## Candidates from crystals of space group I-4m2 with a target elastic constant C11

One candidate at a time, the elastic constant C11 of 12 crystals of space group I-4m2 is calculated with PBE in SIESTA until one comes to 86 GPa, within 3 GPa.

Earlier calculations give the volume per atom of each candidate:

\begin{tabular}{lr}
\hline
candidate & volume per atom (Å³) \\
\hline
AlIn2As3 & 27.80 \\
AlGa2Sb3 & 30.47 \\
HfSi2SnO8 & 11.15 \\
ZnCd2Te3 & 34.40 \\
MgCd2Te3 & 35.93 \\
Al2GaSb3 & 30.54 \\
AlIn2AsP2 & 25.61 \\
Al3As2P & 22.94 \\
CdHg4Te5 & 35.62 \\
Ga3As2P & 23.20 \\
Al2GaAs3 & 24.07 \\
Zn4CdS5 & 21.00 \\
\hline
\end{tabular}

The choice follows a trend seen in earlier results for crystals of space group I-4m2: where the volume per atom is larger, the elastic constant C11 is mostly lower.

For Ga3As2P, the first candidate, the elastic constant C11 comes out as 130 GPa. Too high. The next choice is AlIn2As3, whose volume per atom is larger at 27.80 Å³. It yields 100 GPa. The straight line through the last two results reaches the target at a volume per atom of about 29.95 Å³, and AlGa2Sb3 (30.47 Å³) is closest among those left. It gives 88 GPa. The target value 86 GPa is met by this crystal, and the search stops.